**Finding the strain along [0001] under uniaxial stress that gives Al3Pt2 (P-3m1) a target transverse strain**

The aim is to find the strain along [0001] under uniaxial stress that brings the transverse strain of Al3Pt2 (P-3m1) to 0.3 %, with a tolerance of 0.1 %. Runs were done with HSE06 in VASP. Apart from -2.4, -1.2, +1.2 and +2.4 %, no settings are accessible to the runs.

At -2.4 %, a value of 0.7 % is obtained.

The value so far is too high. Since a crystal that is stretched in one direction usually shrinks across it, the next run uses +1.2 %, which gives -0.3 %.

A straight line through the last two runs reaches the target at about -1.0 %. The nearest available setting is -1.2 %, which gives 0.3 %.

The target of 0.3 % is thus met within tolerance, and the search stops here.